**Matching a set minimum direct gap within crystals that contain potassium**

The aim is to find, among 14 crystals that contain potassium, one with a minimum direct gap of 2.86 eV, within 0.20 eV. Candidates are calculated one by one with r2SCAN+rVV10 in VASP 6.6.1. Geometries were taken from a prior relaxation with PBEsol.

The following table gives the known mean atomic mass of every candidate.

| candidate | structure | mean atomic mass (u) |
|---|---|---|
| KLaTiO4 | I4mm | 41.41 |
| KF | rock salt | 29.05 |
| KInS2 | R-3m | 54.51 |
| KLiNb2O6 | R3 | 32.78 |
| K2BrCl | P4/mmm | 48.39 |
| KHf2BiO6 | Amm2 | 70.11 |
| K2TeBr3Cl3 | R3m | 61.32 |
| KInTe2 | I4/mcm | 102.28 |
| K3NbO8 | I-42m | 28.18 |
| KInSe2 | I-42d | 77.97 |
| KYS2 | R-3m | 48.03 |
| KBeSb | P6_3mc | 56.62 |
| KCdSb | P6_3mc | 91.09 |
| K2CdHgCl6 | P4/mmm | 60.39 |

Among crystals that contain potassium, a higher mean atomic mass mostly goes with a smaller minimum direct gap, according to earlier results. The search uses this.

Starting with K2TeBr3Cl3 gives a minimum direct gap of 2.63 eV. To bring the value up, KBeSb is taken next, with a lower mean atomic mass of 56.62 u. It gives 0.79 eV. Against expectation, KBeSb moved the result away from the target. The mean atomic mass is a rough guide only. Since the value is below the target, a candidate with a lower mean atomic mass follows: KF, at 29.05 u. Result: 6.85 eV. From the last two points, a linear estimate points to a mean atomic mass of roughly 47.20 u. KYS2, with 48.03 u, is the nearest candidate left. Its result is 3.38 eV. Linear estimate: mean atomic mass about 50.87 u. Nearest remaining candidate: K2BrCl, at 48.39 u. Result: 5.20 eV. The result for K2BrCl moved away from the target, against the rule of thumb. Mean atomic mass alone does not decide the outcome. The search continues. To bring the value down, KInS2 is taken next, with a higher mean atomic mass of 54.51 u. It gives 2.75 eV. This is the crystal that was looked for, after six runs.